Adjusting biaxial strain in the (0001) plane to reach a set band gap for SiO2 (P3_121)

Question: at which biaxial strain in the (0001) plane does the band gap of SiO2 (P3_121) reach 5.52 eV, within 0.01 eV? Answered by calculations with PBEsol in Quantum ESPRESSO. Geometries come from an earlier relaxation with PBE. Settings that can be run are limited to 0, +1.5, +3 and +4.5 %.

Starting at +3 %, the result is 5.43 eV. Below target. To find the direction, a second run at +1.5 %: 5.52 eV. That meets the target 5.52 eV within tolerance. Search stopped after two runs.